**Finding a target minimum direct gap among crystals that contain titanium**

The target is a minimum direct gap of 1.893 eV, with a tolerance of 0.200 eV. The candidates are 14 crystals that contain titanium. The minimum direct gap comes from HSE06 calculations in the unnamed code, one crystal at a time.

The table lists the mean nearest-neighbour distance of each candidate, taken from earlier calculations.

```
candidate            mean nearest-neighbour distance (Å)
Ti3Pb2O8 (C2/m)                                     1.99
MgTiO3 (R3c)                                        1.88
TiSnO4 (I4_1md)                                     1.96
ZrTiO4 (Pmc2_1)                                     1.89
MgTiF6 (R-3)                                        1.88
PbTiO3 (R3m)                                        1.97
Zr2TiGeO8 (Cmm2)                                    1.94
SrTiO3 (R-3)                                        1.99
Mg2TiGeSe6 (R3)                                     2.55
HfTiO4 (P2_12_12_1)                                 1.95
TiGeP2O (Cc)                                        1.98
Ti4PdPt3Ge4 (P-43m)                                 2.56
Ba3ZrTi2O9 (P-3m1)                                  2.16
Ti3SnO8 (Immm)                                      1.95
```

Earlier data on crystals that contain titanium link the mean nearest-neighbour distance to the minimum direct gap. A larger mean nearest-neighbour distance there mostly means a smaller minimum direct gap. This directs the search.

The first run is for TiGeP2O. Its minimum direct gap is 1.575 eV.

The value falls short. Moving to a smaller mean nearest-neighbour distance, the next candidate is Zr2TiGeO8 (1.94 Å). It gives 3.853 eV.

This is too high. A crystal with a larger mean nearest-neighbour distance is next: PbTiO3, with 1.97 Å. It gives 3.654 eV.

This search ends with no crystal found. It used three runs. The wanted mean nearest-neighbour distance is expected between 1.97 Å and 1.98 Å, based on the results and the search rule. The candidates not yet computed all fall outside that range. The best result is 1.575 eV, obtained for TiGeP2O.